This search looks for a crystal with a shear modulus of 22.70 GPa, within 0.90 GPa, among 12 crystals of space group Cm. Each candidate is calculated separately with MACE-MPA-0+D3(BJ) as implemented in MACE. The candidates and their formation energy, known from earlier calculations, are as follows.

```
candidate     formation energy (eV/atom)
Sc2GaInO6                        -2.7833
AlIn5P2N4                        -0.1717
Zn5CdSe2S4                       -0.7672
ZrHf2Se4S2                       -1.4742
GaInAsN                          -0.0630
Hg7Te5Se2                        -0.1182
Hf3Se2S4                         -1.5962
Hg7Te5SeS                        -0.1148
AlGaIn8Sb10                      -0.0503
Sn4Se3S5                         -0.4959
MgBeCd2Te4                       -0.3996
Ga3In3Sb4As2                     -0.1080
```

Earlier results for crystals of space group Cm show that those with a higher formation energy mostly have a lower shear modulus. This guides the choice of candidates.

The first candidate is Sc2GaInO6, with a calculated shear modulus of 44.67 GPa.

The result is too high. The next candidate therefore has a higher formation energy: Sn4Se3S5, at -0.4959 eV/atom, which gives 22.80 GPa.

The value is within the tolerance of the target, so this is the crystal that was looked for, and two runs were needed.